### Finding the biaxial strain in the (0001) plane that gives GaAlP2 (R3m) a target density

This page tracks a search for the biaxial strain in the (0001) plane that brings the density of GaAlP2 (R3m) to 3.15 g/cm³ within 0.01 g/cm³, with each run done in the unnamed code at the PBEsol level. The settings open to us are 0, +1.2, +2.4 and +3.6 %, and no runs are possible in between.

At 0 %, the first calculation yields 3.24 g/cm³. Our current value is too high. Physics points the way here: stretching a crystal usually lowers its density. Following that, we moved to +1.2 % and obtained 3.19 g/cm³. Drawing a straight line through the last two results puts the target near +2.2 %, so we run at +2.4 %, the closest setting available, and get 3.13 g/cm³. Between the neighbouring settings +1.2 % and +2.4 % the result passes the target of 3.15 g/cm³, yet neither of them lands within the tolerance. The closest we can get is +2.4 %, which gives 3.13 g/cm³. A linear estimate between the two places the target at about +2.0 %.

Below, each run mentioned in the text appears once, in the same order as it was made.

```
strain (%)  density (g/cm³)
0                      3.24
1.2                    3.19
2.4                    3.13
```